## Finding the biaxial strain in the (0001) plane that gives CdCl2 (R-3m) a chosen volume per atom

At which biaxial strain in the (0001) plane does CdCl2 (R-3m) reach a volume per atom of 25.10 Å³, within 0.04 Å³? We determine this by PBE+D3 calculations with CP2K 2026.2. In this protocol, the allowed settings are fixed to -1, 0, +1 and +2 %. Intermediate settings cannot be run.

We start at 0 % and obtain 25.37 Å³. Known from physics: stretching a crystal usually gives it more volume. With the current value too high, the search moves to −1 % and obtains 25.12 Å³. Since this value is within the tolerance, we stop here, after two runs.